## A chosen longitudinal speed of sound sought among crystals that contain aluminium

A crystal with a longitudinal speed of sound of 6.35 km/s, within 0.10 km/s, was sought among 11 crystals that contain aluminium. The longitudinal speed of sound was calculated for one candidate after another with MACE-MPA-0 in MACE. The following table lists the mean atomic mass of each candidate, as already known:

```
candidate	structure	mean atomic mass (u)
Al6As4PN	Pm	42.21
Nb3Al	R-3m	76.43
NbAl2Ni	Heusler	51.39
Al3As2PO12	C2	25.21
AlB3P2N2	P3m1	18.67
LuZnAlPd	F-43m	93.44
ZnAl2Ga2CdO8	Imm2	35.66
Al8In2Sb4AsP5	Cm	58.12
Al2CuAg	P4/mmm	56.34
LuScAl2O6	P4/mmm	36.99
Ta2Al3Co	R-3m	83.63
```

Earlier results for crystals that contain aluminium show that those with a higher mean atomic mass mostly have a lower longitudinal speed of sound, and this was used to guide the choice of candidates.

1. The first candidate taken was LuZnAlPd, and its longitudinal speed of sound came out as 3.71 km/s.
2. To bring the result up, Al2CuAg was taken next, as its mean atomic mass of 56.34 u is lower. It gave 4.55 km/s.
3. Too low a result was obtained, and the next candidate, Al3As2PO12, was picked for its lower mean atomic mass of 25.21 u. Its result is 4.72 km/s.
4. Too low, so the search moved to a lower mean atomic mass, choosing AlB3P2N2 at 18.67 u. It gave 9.59 km/s.

Based on the runs so far and the rule that guided them, a mean atomic mass between 18.67 u and 25.21 u would be required. None of the remaining candidates lies in that interval, so the search has been ended. Al3As2PO12 came closest, at 4.72 km/s.